Searching crystals that contain titanium for a target band gap

Which of 10 crystals that contain titanium had a band gap of 1.426 eV, within 0.100 eV? To find out, we calculated the band gap of one candidate at a time, using LDA in GPAW. Earlier calculations had given us the mean nearest-neighbour distance for each candidate. The table below lists them.

```
candidate    structure  mean nearest-neighbour distance (Å)
TiTaSi4         P2_1/m                               2.4830
PbTiO3          I4/mcm                               2.0830
TiInN2          P4/mmm                               2.1825
TiSi3Ge4         P-43m                               2.4118
NaTiS2            R-3m                               2.5142
TiCo6Si2Ge4      P-6m2                               2.3678
HfTiO4           P-4m2                               1.9710
TiSnO4           I-4m2                               1.9673
SrTiO3          I4/mcm                               2.0669
TiAgPt2          P-6m2                               2.6839
```

Our choice was guided by earlier results for crystals that contain titanium. In those, a larger mean nearest-neighbour distance had mostly come with a smaller band gap.

We began with TiCo6Si2Ge4 and obtained a band gap of 0.000 eV. Too low. We moved to a crystal with a smaller mean nearest-neighbour distance and chose SrTiO3, at 2.0669 Å. Its result was 2.018 eV. A straight line through the last two results gave about 2.1552 Å for the mean nearest-neighbour distance we needed. The closest candidate still available was TiInN2, at 2.1825 Å, and it gave 0.000 eV. We drew a straight line through the last two results. It reached the target at a mean nearest-neighbour distance of about 2.1008 Å, so we took PbTiO3, the closest remaining candidate at 2.0830 Å. It gave 1.376 eV. Since this matched the target of 1.426 eV closely enough, we had found the crystal we wanted.